Searching crystals of two elements for a target density

We want to find, among 12 crystals of two elements, one with a density of 3.701 g/cm³, give or take 0.400 g/cm³. Candidates are calculated one after another with PET-OMAD-S in UPET 0.3.1. For every candidate, the mean atomic mass is known in advance and is listed below.

| candidate | structure | mean atomic mass (u) |
|---|---|---|
| IrPb | CsCl type | 200 |
| ZrO2 | P4_2/nmc | 41 |
| LiMg | P4/mmm | 16 |
| ScAg | P4/nmm | 76 |
| Sr2Hg | I4/mmm | 125 |
| PdGe | Pnma | 90 |
| ReSi | P2_13 | 107 |
| Zr3Pd5 | P4/mmm | 101 |
| Be2Si | antifluorite | 15 |
| Ag3Hg | Cu3Au type | 131 |
| ZrSn2 | Fddd | 110 |
| ZrB12 | Fm-3m | 17 |

Earlier results for crystals of two elements show that those with a higher mean atomic mass mostly have a higher density, which guides the choice.

The first candidate is ReSi, and its density comes out as 13.203 g/cm³.

The result is too high. Choosing a lower mean atomic mass, we take Be2Si, whose mean atomic mass is 15 u, and get 2.101 g/cm³.

The linear estimate from the last two results is a mean atomic mass of about 28 u. The closest remaining candidate is ZrB12, at 17 u, which gives 3.671 g/cm³.

That makes this the crystal we were after, and the search is complete.